**Locating the biaxial strain in the (11-20) plane that yields a desired volume per atom for ZnO (wurtzite)**

At which biaxial strain in the (11-20) plane does the volume per atom of ZnO (wurtzite) reach 12.100 Å³, within 0.030 Å³? We answer this with PET-OMAD-S calculations in UPET. Calculations are available only at -3, -1.5, 0, +1.5 and +3 %.

The first run, at -3 %, gives 11.518 Å³. The value obtained so far is too low. It is known that stretching a crystal usually gives it more volume, so the search moves to -1.5 % and obtains 11.665 Å³. The last two results, joined by a straight line, meet the target at roughly +2.9 %. At +3 %, the nearest setting, the calculation yields 12.115 Å³. The search is complete after three runs, since this value matches the target within the tolerance.